### A search over the biaxial strain in the (0001) plane for a chosen band gap of MgGaInO4 (R3m)

This search aims to find the biaxial strain in the (0001) plane at which MgGaInO4 (R3m) attains a band gap of 2.105 eV, to within 0.010 eV, using PBEsol calculations in VASP 6.6.1. Because the runs could be performed only at -1.6, -0.8, 0, +0.8 and +1.6 %, the search for the wanted value is restricted to these settings.

Starting at +1.6 %, the calculation returns 1.957 eV. With the first run at a limit of the range and its value too low, the search could move in one direction only. It turned next to 0 %, and the result was 2.061 eV.

A linear estimate from the last two runs points to about -0.68 %, so we run at -0.8 %, the closest available setting, and obtain 2.109 eV. This meets the target of 2.105 eV within the tolerance, and the search stops.